Here the task is to find which strain along [010] under uniaxial stress gives NiRuSiGe (P2_1) a uniaxial stress of 0.93 GPa, within 0.20 GPa, and PBEsol calculations in VASP 6.6.1 do the work. We're limited here, because the only settings available for a run are -1, -0.5, +0.5 and +1 %.

We start at −1 %, which gives −2.12 GPa.

The value so far is too low, and since more stretching needs more tensile stress, the next setting to try is −0.5 %, which gives −1.05 GPa.

A straight line through the last two runs reaches the target at about +0.43 %. The nearest setting we can use is +0.5 %, and it gives 0.97 GPa.

This lands close enough to 0.93 GPa, so we are done after three runs.